Aim of this experiment: find the thickness of a film with (10-10) faces that brings the band gap of LiI (wurtzite) to 5.69 eV (tolerance 0.02 eV). Method: HSE06, as implemented in VASP 6.6.1. Before these calculations, all structures were relaxed with PBE. Keep in mind that calculations are possible at 4, 7.9, 11.9 and 15.8 Å and at no other settings.

We begin with 11.9 Å, which yields 5.37 eV.

Too low. To learn the direction, we make a second run at 4 Å, which yields 5.70 eV.

With this, the target of 5.69 eV is met within the tolerance, and the search stops.